At which biaxial strain in the (10-10) plane does the in-plane stress of MgZnCd4S6 (P3m1) reach 2.15 GPa, within 0.20 GPa? We answer this with calculations using PBEsol in VASP 6.6.1. Runs are available at -2.4, -1.2, +1.2 and +2.4 % and at no other settings.

A first calculation at −1.2 % yields −1.04 GPa. It helps to recall that more stretching needs more tensile stress. With the value too low, this points us toward +1.2 %, which gives 1.05 GPa. A straight line through the last two runs reaches the target at about +2.5 %. The nearest available setting is +2.4 %, which gives 2.09 GPa. At +2.4 % we get 2.09 GPa, which meets the target. The search needed three runs.